Selection among crystals of two elements by lattice thermal conductivity at 300 K

This memo records a search among 12 crystals of two elements for a lattice thermal conductivity at 300 K of 34 W/(m K) within 4 W/(m K), calculating one candidate at a time with PET-MAD-S 1.6 in UPET.

Known Debye temperatures of the candidates, from earlier calculations, are as follows.

| candidate | elastic Debye temperature (K) |
|---|---|
| BaCl2 (fluorite) | 196 |
| Si11Ge (P3m1) | 556 |
| CaSe (rock salt) | 338 |
| Al2O3 (R-3c) | 1015 |
| BeS (zinc blende) | 720 |
| RuAs2 (Pnnm) | 481 |
| Si3Ge (P-4m2) | 490 |
| MgSe (zinc blende) | 260 |
| Mg2Si (antifluorite) | 588 |
| ZnTe (zinc blende) | 226 |
| MgO (zinc blende) | 619 |
| MgO (rock salt) | 961 |

The choice of candidate follows a trend seen in earlier results for crystals of two elements. There, a higher Debye temperature mostly comes with a higher lattice thermal conductivity at 300 K.

Si11Ge is calculated first. Its lattice thermal conductivity at 300 K is 75 W/(m K). The last value is too high. Moving to a lower Debye temperature, the next candidate is CaSe, with 338 K. It gives 15 W/(m K). Joining the last two results by a straight line gives a Debye temperature of roughly 407 K for the target. The closest candidate left is RuAs2, with 481 K. It gives 32 W/(m K). This crystal meets the target of 34 W/(m K) within tolerance. The search ends after three runs.